Runs with SevenNet-0 in SevenNet 0.13.0 determine at which biaxial strain in the (100) plane the strain normal to the plane of Gd2TiN3 (Immm) comes to −0.7 %, within 0.2 %. Only the settings -2, -1, +1 and +2 % are accessible to the calculations.

We start at −2 % and obtain 1.6 %.

As the value is too high and a crystal that is stretched in a plane usually gets thinner across it, the next run uses +1 %. The result is −0.8 %.

This satisfies the target within tolerance, and the search ends.

Interpolation between the runs places exactly −0.7 % at about +0.87 %.